**Finding the share of Se replaced by S that gives GaSe (single layer) the lattice parameter a we want**

Here is how I looked for the share of Se replaced by S that brings the lattice parameter a of GaSe (single layer) to 3.81 Å, within 0.01 Å. All runs used MACE-MPA-0 in MACE. The setup allows runs at 0, 33.3, 50, 83.3 and 100 %, but not at any other setting.

First I tried 33.3 % and got 3.75 Å. The value was below the target, so I added a run at 50 % to see the direction. That gave 3.72 Å. On the other side, at 0 %, the result was 3.82 Å, after the last step had gone the wrong way. Since that falls inside the tolerance, no further runs were needed. In total it took three runs.

In case it helps, the table below has each of these runs, in the order they were made.

```
share replaced (%)	a (Å)
33.3	3.75
50	3.72
0	3.82
```